Finding the biaxial strain in the (111) plane at which MnNi2Sn (Heusler) reaches a target mean nearest-neighbour distance

The aim is to find the biaxial strain in the (111) plane at which MnNi2Sn (Heusler) has a mean nearest-neighbour distance of 2.5275 Å, to within 0.0030 Å. The runs use PBEsol in VASP. The choice is limited to -2.25, -1.5, -0.75 and 0 %. Settings in between can't be run.

The search begins at 0 %, with a result of 2.5819 Å. So far the result is too high. We know that stretching a crystal usually moves its atoms apart. That points to -0.75 %, which gives 2.5647 Å.

A straight line through the last two runs reaches the target at about -2.37 %. The nearest available setting is -2.25 %, which gives 2.5296 Å. Close enough to the target of 2.5275 Å. The search ends after three runs.